# The volume per atom of Na6ZnSe4 (P6_3mc) as a function of share of Se replaced by S, with a search for a target value

The question is which share of Se replaced by S brings the volume per atom of Na6ZnSe4 (P6_3mc) to 25.072 Å³ within 0.200 Å³. I calculate this with PET-OMat-S in UPET. Runs were possible only at 0, 25, 50, 87.5 and 100 %, so the answer is limited to these settings.

At 87.5 %, the first result is 22.328 Å³. Too low so far. Since a single run does not fix the direction, I run at 25 % as well and get 24.407 Å³. The last two runs, joined by a straight line, point to about 5 %. I take 0 % as the nearest setting and obtain 25.111 Å³. That is close enough to the target of 25.072 Å³, and the search ends here.